Tuning the mean nearest-neighbour distance of CoCu5Sn6 (R-3) through the biaxial strain in the (0001) plane

The task is to find the biaxial strain in the (0001) plane at which CoCu5Sn6 (R-3) has a mean nearest-neighbour distance of 2.5637 Å, to within 0.0008 Å, using calculations with SevenNet-l3i5 in SevenNet 0.13.0. Keep in mind that runs are available only at -3, -1.5, 0, +1.5 and +3 %, so the answer has to be one of these values.

As a starting point we take 0 %, and the result is 2.5561 Å.

This is too low, and from a single run we cannot tell which way to go, so we make a second run at +3 %. It gives 2.5475 Å.

If we draw a straight line through the two most recent results, it meets the target near -2.7 %. We therefore run at -3 %, the closest setting we can use, and get 2.5640 Å.

Since the value now falls within the tolerance, no further runs are needed, and the search finishes after three runs.